Target: a minimum direct gap of 2.7 eV, within 0.1 eV. Candidates: 10 crystals of space group P-6m2. Method: HSE06 in the unnamed plane-wave code, one candidate per run. The input structures were relaxed with PBEsol prior to this work.

Known values of the mean atomic mass for all candidates are given in the following table.

| candidate | mean atomic mass (u) |
|---|---|
| Ca2TeSe | 71.68 |
| NaBiS2 | 74.02 |
| Lu2Cl3F3 | 64.16 |
| Sc5GaN6 | 31.55 |
| La2BeAs2Te | 94.05 |
| AuBiS2 | 117.52 |
| Sc2Cl3F3 | 31.66 |
| Y2AgAuO4 | 68.33 |
| Ba2Ag2SbP | 107.19 |
| HfGaP2F | 65.83 |

Earlier results for crystals of space group P-6m2 show that those with a higher mean atomic mass mostly have a smaller minimum direct gap. This guides the choice of candidates.

1. Starting with AuBiS2, the result is 2.4 eV.
2. The result falls short of the target. The next candidate has a lower mean atomic mass: Ba2Ag2SbP (107.19 u), which gives 0.6 eV.
3. Ba2Ag2SbP moved the result away from the target. The mean atomic mass is evidently an incomplete guide, and the search continues. Since the value is below the target, Ca2TeSe is chosen next for its lower mean atomic mass of 71.68 u. It yields 2.8 eV.

The result matches the target, which identifies this crystal as the one sought and ends the search.